## Searching crystals that contain magnesium for a target band gap

One at a time, 14 crystals that contain magnesium are calculated with HSE03 in VASP until one reaches a band gap of 4.307 eV, within 0.200 eV. Structures come from a prior relaxation with r2SCAN.

Known mean atomic masses of the candidates:

```json
[
  {"candidate": "MgBiSbO6", "structure": "P4_2nm", "mean atomic mass (u)": 50},
  {"candidate": "MgGeN2", "structure": "P3m1", "mean atomic mass (u)": 31},
  {"candidate": "MgZnGeO4", "structure": "Cm", "mean atomic mass (u)": 32},
  {"candidate": "MgScSe2I", "structure": "I-4m2", "mean atomic mass (u)": 71},
  {"candidate": "Mg2Zn3O5", "structure": "Imm2", "mean atomic mass (u)": 32},
  {"candidate": "Mg2ZnCdTeSO2", "structure": "Pm", "mean atomic mass (u)": 52},
  {"candidate": "Mg2BiSb3O12", "structure": "Cmm2", "mean atomic mass (u)": 45},
  {"candidate": "Mg4CdSe2S3", "structure": "R3m", "mean atomic mass (u)": 46},
  {"candidate": "MgS", "structure": "zinc blende", "mean atomic mass (u)": 28},
  {"candidate": "Mg2Ge2Te3S3", "structure": "Cm", "mean atomic mass (u)": 67},
  {"candidate": "Mg2TeS", "structure": "P4/mmm", "mean atomic mass (u)": 52},
  {"candidate": "SrMgZrSnO6", "structure": "I-4", "mean atomic mass (u)": 42},
  {"candidate": "Mg2Cd3O5", "structure": "Imm2", "mean atomic mass (u)": 47},
  {"candidate": "MgGaInO4", "structure": "Imma", "mean atomic mass (u)": 39}
]
```

In earlier results for crystals that contain magnesium, those with a higher mean atomic mass mostly have a smaller band gap. The choice of candidate follows this trend.

First calculated is Mg2Ge2Te3S3: 0.000 eV. This is too low, so the next candidate has a lower mean atomic mass: MgGeN2, at 31 u. It gives 1.234 eV. A lower mean atomic mass should raise the result, so MgS (28 u) follows and gives 4.305 eV. That matches the target of 4.307 eV, so this is the crystal sought. The search ends after three runs.